# Target surface energy in films with (11-20) faces

Search among 14 films with (11-20) faces for a surface energy of 0.396 J/m² (tolerance 0.050 J/m²). Each candidate run separately, PET-OMat-S in UPET 0.3.1.

Known values of mean nearest-neighbour distance from previous calculations, per candidate:

```
candidate,crystal structure,film,mean nearest-neighbour distance (Å)
Pb3SeS2(11-20),P-3m1,4.2 Å,2.753
InBiTe2(11-20),R-3m,9.0 Å,3.035
MgGeN2(11-20),R-3m,4.4 Å,2.006
Al4CuRu(11-20),R-3m,8.2 Å,2.474
ZnTe(11-20),P6_422,7.1 Å,2.623
MgSnTeC(11-20),R3m,3.9 Å,2.250
In2AsN(11-20),P3m1,5.8 Å,2.264
Si7C(11-20),R3m,9.1 Å,2.169
AlInBi2(11-20),R-3m,6.4 Å,2.937
Zn2SeS(11-20),R3m,7.9 Å,2.338
MgBC(11-20),P-6m2,7.1 Å,1.860
CdPbTeSe(11-20),R3m,4.3 Å,2.723
K2PtC2(11-20),P-3m1,5.1 Å,2.036
Al5AsP4(11-20),R3m,3.9 Å,2.320
```

Guide for the search: in earlier results for films with (11-20) faces, surface energy mostly falls as mean nearest-neighbour distance rises, a larger mean nearest-neighbour distance going with a lower surface energy.

1. First candidate: Zn2SeS(11-20). Surface energy: 0.325 J/m².
2. Below target, so smaller mean nearest-neighbour distance next: In2AsN(11-20), mean nearest-neighbour distance 2.264 Å, gives 0.375 J/m².

This crystal fits. No further candidates checked.